## Searching crystals that contain lanthanum for a chosen maximum zone-centre phonon frequency without LO shift

Our task is to find a crystal. It should have a maximum zone-centre phonon frequency without LO shift of 790.8 cm⁻¹, within 30.0 cm⁻¹. The candidates are 14 crystals that contain lanthanum, and we calculate them one by one with MACE-MPA-0 in MACE.

Here is a table of the mean nearest-neighbour distance for all candidates. The values come from earlier calculations.

```
candidate,structure,mean nearest-neighbour distance (Å)
La2CuAgSi2,P-6m2,2.7441
LaAl3O6,P3m1,1.9243
KLa2TaO6,P4mm,2.2039
CaLa2CdAg4,P4/mmm,3.2144
LaGa2BiO6,R32,2.0834
La3YN,Pm-3m,2.8308
La2CdGeO6,P4/mmm,2.1175
LiLaAu4Ge4,P4mm,2.6913
LaLuTi2O6,P4/mmm,2.0990
La3Lu3Ga2O10,Fmm2,2.1413
La2ZnSiO6,R-3,1.9692
La2AgIrSb2,R3m,2.7994
LaLu2AlO6,P3m1,2.1462
LaBi3O8,Cm,2.1599
```

Earlier results for crystals that contain lanthanum show a trend. Those with a larger mean nearest-neighbour distance mostly have a lower maximum zone-centre phonon frequency without LO shift. We use this to guide our choice. Our first choice is LaBi3O8. For it we obtain 604.8 cm⁻¹. The target is higher than this. We move to a crystal with a smaller mean nearest-neighbour distance. That is La2ZnSiO6, at 1.9692 Å. The result is 687.2 cm⁻¹. This falls short of the target. Next we look for a smaller mean nearest-neighbour distance. We take LaAl3O6, whose mean nearest-neighbour distance is 1.9243 Å. It yields 779.7 cm⁻¹. So this crystal matches the target of 790.8 cm⁻¹. We can stop the search now.